Among 8 crystals that contain tellurium, the search looks for one with an effective electron mass of 0.20 mₑ (within 0.02 mₑ). Each candidate is calculated separately with r2SCAN+D3(BJ) in GPAW 26.7.0. The following table collects the band gap of the candidates, as found in earlier calculations.

```
candidate            band gap (eV)
GaTeCl (Pnnm)                  2.6
Ga2In2Te2SeS (Cm)              0.7
AlGa2In5Te3Se5 (Pm)            0.8
Ga8Te3Se3S2 (Pm)               1.1
Mo2TeSe2S (P2_1/m)             0.9
In8Te3Se3S2 (Pm)               0.7
Ga2In6Te3Se5 (Pm)              0.6
Al8Te3Se3S2 (Pm)               1.3
```

Earlier results for crystals that contain tellurium show that those with a larger band gap mostly have a larger effective electron mass. This guides the choice of candidates.

First, Al8Te3Se3S2 is calculated. Its effective electron mass is 0.57 mₑ. Too high, so the next choice is Ga2In6Te3Se5, whose band gap is smaller (0.6 eV). The result is 0.12 mₑ. To bring the result up, the search picks a crystal with a larger band gap: AlGa2In5Te3Se5 (0.8 eV). It gives 0.15 mₑ. Drawing a straight line through the last two points gives a band gap of roughly 1.1 eV for the target, and the nearest remaining candidate, Ga8Te3Se3S2 (1.1 eV), yields 0.19 mₑ. It matches the target of 0.20 mₑ, so the search ends here.